## Identifying a crystal with a target electron affinity among films that contain oxygen

Which of 9 films that contain oxygen has an electron affinity of 2.715 eV, within 0.100 eV? We calculated the electron affinity with PBE in Quantum ESPRESSO, one candidate at a time. Prior to these calculations, the geometries were relaxed with PBEsol.

As a starting point, the table below lists the band gap of each candidate as obtained in earlier calculations.

| candidate | crystal structure | film | band gap (eV) |
|---|---|---|---|
| BaO(110) | rock salt | 9.8 Å | 1.3 |
| Si4AsN3O2(110) | – | 9 Å, As at the surface | 0.9 |
| Al2O3(0001) | R-3c | 10.8 Å | 4.8 |
| Sc2O3(0001) | P-3m1 | 16.7 Å | 3.7 |
| TiO2(10-11) | P6_222 | 7.8 Å | 3.5 |
| TaAlO4(100) | C2/m | 11.6 Å | 4.0 |
| Ge3Se2O4(101) | – | 7 Å, Se at the surface | 0.7 |
| LiAlO2(001) | P4_12_12 | 7.8 Å | 3.8 |
| Si4SbN3O2(110) | – | 9 Å, Sb at the surface | 0.7 |

Among films that contain oxygen, a larger band gap has mostly been found together with a smaller electron affinity in earlier results, and the selection of candidates was guided accordingly.

For TiO2(10-11), the first candidate, the calculation yields 4.389 eV. The value lies above the target. The next candidate, Al2O3(0001), has a larger band gap of 4.8 eV and gives 1.687 eV. Fitting a straight line to the last two points, the target corresponds to a band gap near 4.3 eV. TaAlO4(100), at 4.0 eV, is the nearest candidate left and yields 3.604 eV. With the target set at 2.715 eV, the search did not yield a matching crystal. The rule applied throughout, together with the results obtained, constrains the band gap of the wanted crystal to lie between 4.0 eV and 4.8 eV. None of the candidates not yet examined falls in this window, and the best approximation remains TaAlO4(100), with 3.604 eV.